We are looking among 11 crystals that contain hafnium for one with a Young's modulus of 146.23 GPa, to within 10.00 GPa. Each candidate is calculated separately with PET-MAD-S 1.6 in UPET. From earlier calculations we already know the formation energy of every candidate. Here they are:

```
candidate           formation energy (eV/atom)
HfMoSi (P3m1)                            -0.09
HfVSi2 (Pmmm)                            -0.29
Hf2TiTaNbC5 (Imm2)                       -0.97
HfTa3C4 (Pm-3m)                          -0.83
Hf3TiC4 (P4/mmm)                         -1.07
ZrHfN2 (R3m)                             -1.66
HfTiCu2Ge2 (Cmcm)                        -0.51
Hf2Ti3C5 (R-3m)                          -1.05
Zr5HfC3N3 (Cm)                           -1.43
ZrHf5N6 (P-62m)                          -1.92
HfVSi2 (P2_1/m)                          -0.59
```

A useful guide for crystals that contain hafnium: in earlier results, a higher formation energy mostly came with a lower Young's modulus. We choose candidates with this in mind.

For HfTiCu2Ge2, the first candidate, the Young's modulus is 179.45 GPa.

The result is above the target. We move to a higher formation energy and pick HfVSi2 (Pmmm) (-0.29 eV/atom), which gives 155.08 GPa.

That is within the tolerance, so this is the crystal we were looking for.